**Matching a wanted degree of spin polarisation near the Fermi level among crystals that contain calcium**

We have 11 crystals that contain calcium and want one with a degree of spin polarisation near the Fermi level of 26.49 %, give or take 3.00 %. Each candidate gets its own PBEsol calculation in SIESTA. Before these calculations, PBE relaxes the crystal structures. For each candidate, the table lists the mean atomic mass, which is known beforehand.

| candidate | structure | mean atomic mass (u) |
|---|---|---|
| CaV2PbO6 | P4/mmm | 44.52 |
| BaCaV2O6 | P4/mmm | 37.53 |
| Ca2FeMoBi4 | P-4m2 | 133.48 |
| CaMnPb2 | I4/mmm | 127.35 |
| CaCoCO2 | P4/mmm | 28.60 |
| Ca2VMnO6 | P4/mmm | 28.20 |
| Ca3TiAs2C | P-6m2 | 47.14 |
| Ca2TiCrO6 | P4/mmm | 27.60 |
| SrCaV2O6 | P4/mmm | 32.56 |
| CaMgV2P4 | P4/mmm | 36.27 |
| Ca2CrO4 | I4/mmm | 28.02 |

In earlier results for crystals that contain calcium, candidates whose mean atomic mass is higher mostly have a degree of spin polarisation near the Fermi level that is lower. This guides which one the search tries.

1. First up is CaMgV2P4, yielding 71.82 %.
2. That is too high, so we pick a crystal with a higher mean atomic mass: CaMnPb2, with 127.35 u. It gives 27.77 %.

With that, the search finds its crystal and ends.